Question: at which strain along [0001] under uniaxial stress does the transverse strain of NiSb (NiAs type) reach −0.59 %, within 0.06 %? I answer it with LDA calculations in GPAW. The settings available to me are -2, -1, +1 and +2 %, and no others.

Run 1, at +1 %, gives −0.31 %.

The last result is too high, and a crystal that is stretched in one direction usually shrinks across it. I therefore chose +2 % as the next setting. Result: −0.60 %.

That is within the tolerance, so I stop here after two runs.

For exactly −0.59 %, interpolation between the runs gives a setting of about +1.97 %.